# The density of Au4NF (P-43m) as a function of pressure, and where it meets the target

The aim here is a density of 12.760 g/cm³ for Au4NF (P-43m), accurate to 0.060 g/cm³, and the setting to vary is the pressure. All runs use r2SCAN in VASP. It is worth stating the constraint explicitly: the only settings available for runs are 0, 2.5, 5 and 10 GPa.

The first calculation is done at 0 GPa. It gives 12.128 g/cm³. The value so far is too low. Since pressure raises the density, the next setting should lie on the side this indicates, and so we take 2.5 GPa, which gives 12.462 g/cm³. The straight line through the two most recent results crosses the target close to 4.7 GPa. So we run at 5 GPa, the nearest setting, and get 12.762 g/cm³. That lies within the tolerance of the target, so the search ends here.